This entry records a search for the biaxial strain in the (001) plane at which TiFe2Sn (Heusler) attains a band gap of 0.227 eV to within 0.009 eV, using r2SCAN in GPAW 26.7.0. Calculations for this entry are available only at -2.4, -1.6, -0.8 and 0 %.

Starting at −0.8 %, the calculation gives 0.351 eV.

The value is too high so far, and with a single data point the direction is not yet known. The second run, at −2.4 %, comes out at 0.230 eV.

With this the result falls inside the tolerance, so no further runs are needed.